## Candidates for a given minimum direct gap from crystals of four elements

Among 8 crystals of four elements, which one has a minimum direct gap of 0.569 eV? The tolerance is 0.100 eV. Candidates are calculated one after another with HSE06 in VASP. All calculations start from structures that PBE had already relaxed.

Each candidate's mean atomic mass is already known. The table below shows these values.

| candidate | mean atomic mass (u) |
|---|---|
| ScAlInN3 (P-3m1) | 38.13 |
| Li2NbVO6 (Amm2) | 25.37 |
| LaSc2SbO6 (R32) | 44.66 |
| InCo3SnS2 (R-3m) | 67.78 |
| Al2Ga3As4P (R3m) | 59.38 |
| Al6SbAs3P2 (Cm) | 47.53 |
| SnPb2Se2S (P3m1) | 120.52 |
| Li3NbTe4O12 (P1) | 40.81 |

Earlier results indicate a rule for crystals of four elements. Those with a higher mean atomic mass mostly show a smaller minimum direct gap. The search relies on this rule. The first candidate is Li2NbVO6. Its minimum direct gap comes out as 3.770 eV. Too high, so we move to a higher mean atomic mass. The candidate is InCo3SnS2, at 67.78 u. The calculation yields 0.990 eV. This is too high. A crystal with a higher mean atomic mass is next: SnPb2Se2S, with 120.52 u. It gives 0.570 eV. This matches the target of 0.569 eV within the tolerance. It is the crystal that was sought.